Solution: choosing the pressure that gives TiPbSO2 (P4/mmm) its wanted lattice parameter a

For TiPbSO2 (P4/mmm), find the pressure at which the lattice parameter a comes to 3.8997 Å within 0.0030 Å. Each run is a calculation with PBEsol in GPAW. The setting must be one of 0, 2.5, 5 and 7.5 GPa, as no other runs are possible.

Run one is made at 0 GPa and gives 3.9280 Å. Known from physics: pressure usually shortens the lattice parameters. With the current value too high, the search moves to 2.5 GPa and obtains 3.9093 Å. The last step went the right way but not far enough, so the next run is at 5 GPa, further on. It gives 3.8922 Å. The target of 3.8997 Å lies between the results for 2.5 GPa and 5 GPa, which are neighbouring settings, but neither result is within the tolerance. The closest is 5 GPa, with 3.8922 Å. A straight line between the two results reaches the target at about 3.9 GPa.